# Finding the share of B replaced by Al at which BN (single layer) reaches a target electron affinity

The task is to find the share of B replaced by Al at which BN (single layer) has an electron affinity of 1.48 eV, to within 0.06 eV. Calculations with LDA, performed in VASP 6.6.1, provide the answer. The setup permits calculations at 0, 25, 50, 75 and 100 %, and no other values can be chosen.

Starting at 25 %, the value comes out as 1.71 eV. Too high so far. To find out which way the value moves, we try 0 % and obtain 1.48 eV. This agrees with the target of 1.48 eV within the tolerance, which concludes the search after two runs.